# Matching a target ionisation energy within films that contain sulfur

Goal: among 10 films that contain sulfur, one with an ionisation energy of 5.791 eV, within 0.030 eV. Candidates run one by one with PBE in VASP 6.6.1. Mean nearest-neighbour distance for each candidate, from earlier calculations:

```
candidate,crystal structure,film,mean nearest-neighbour distance (Å)
MgHg4S5(11-20),R3m,6.3 Å,2.490
NiPt3S4(110),Pmmm,9.0 Å,2.236
Zn3TeSeS(11-20),P3m1,6.1 Å,2.405
Zn5Se2S3(11-20),R3m,5.9 Å,2.327
Hg3TeSeS(11-20),P3m1,8.9 Å,2.609
Sn2Pb3Se3S2(11-20),R-3m,6.4 Å,2.730
KLi2PS4(100),I-42m,16.3 Å,2.307
Zn5Se4S(11-20),R3m,8.0 Å,2.393
HfSnS4(110),I4_1/a,6.6 Å,2.454
NaBiS2(010),Fdd2,8.8 Å,2.675
```

In earlier results for films that contain sulfur, the ionisation energy is mostly lower when the mean nearest-neighbour distance is larger. This is used to pick candidates.

First candidate: Hg3TeSeS(11-20), ionisation energy 5.288 eV. The value lies below the target, and a candidate with a smaller mean nearest-neighbour distance is taken: HfSnS4(110) (2.454 Å), which gives 5.521 eV. The last two results, joined by a straight line, reach the target at a mean nearest-neighbour distance of approximately 2.274 Å. The next candidate is therefore KLi2PS4(100) (2.307 Å), giving 5.811 eV. This crystal lies within tolerance of the target, and the search is complete.